Task: which of 10 crystals that contain scandium has a density of 3.5 g/cm³, within 0.1 g/cm³? We calculate the density with PBE+D3(BJ) in VASP, one candidate at a time. The mean atomic mass of each candidate is already known. It is listed below.

| candidate | structure | mean atomic mass (u) |
|---|---|---|
| Sc2Te2Se | R3m | 84.8 |
| ScCuBr2F2 | P4mm | 51.1 |
| ScAuH4 | Cmmm | 41.0 |
| Sc4Te4SeS | C2/m | 80.1 |
| Sc2As2Te3 | R-3m | 88.9 |
| ScTaTe2S2 | P3m1 | 90.9 |
| Sc2Zn2S5 | P-3m1 | 42.3 |
| ScBP2 | P-3m1 | 29.4 |
| ScAuI4 | C2/m | 124.9 |
| ScB7P8 | Imm2 | 23.0 |

We use a trend from earlier results. In crystals that contain scandium, a higher mean atomic mass usually comes with a higher density.

Candidate 1 is Sc2Zn2S5. We get a density of 3.8 g/cm³.

The result is too high, so we go to a lower mean atomic mass. The next candidate is ScAuH4 (mean atomic mass 41.0 u). We get 7.4 g/cm³.

ScAuH4 gives a result further from the target. This contradicts the rule of thumb. Other things besides the mean atomic mass matter. We keep searching. To bring the value down, I chose ScB7P8, with a lower mean atomic mass of 23.0 u, and it gave 2.7 g/cm³.

From the last two points, a straight line suggests a mean atomic mass near 26.1 u. We take ScBP2, which has 29.4 u. The result is 3.5 g/cm³.

The search ends here, after four runs. This is the crystal we looked for.